## Crystals of three elements screened for a given minimum direct gap

Calculations with PBEsol in VASP were run one candidate at a time to find which of 11 crystals of three elements had a minimum direct gap of 3.422 eV, within 0.060 eV. The table below gives the formation energy for each candidate, taken from calculations made earlier.

| candidate | formation energy (eV/atom) |
|---|---|
| In2MoO6 (P-31m) | -1.7183 |
| LiAsCl6 (R-3) | -0.7854 |
| Cs4SeS4 (P-43m) | -0.7374 |
| Si3SnO8 (P3) | -2.4816 |
| Li6Br3N (Fm-3m) | -1.1372 |
| CsAu3O2 (P-3m1) | -0.3912 |
| Ba3SnO4 (Amm2) | -2.3613 |
| YInS2 (R3m) | -1.4124 |
| Ca4PtO6 (R-3c) | -2.4616 |
| Ru3OsP8 (C2/m) | -0.6714 |
| Mg2PBr (P-6m2) | -0.7659 |

We used a trend seen in earlier results for crystals of three elements: a higher formation energy mostly went with a smaller minimum direct gap.

The search began with CsAu3O2. Its minimum direct gap was calculated as 1.752 eV. Because the last result was too low, Ba3SnO4, with a lower formation energy of -2.3613 eV/atom, was calculated next and gave 2.316 eV. The value fell short of the target, so the search turned to a crystal with a lower formation energy, Si3SnO8 at -2.4816 eV/atom. The result was 3.446 eV. This crystal met the requirement, and no further candidates were checked.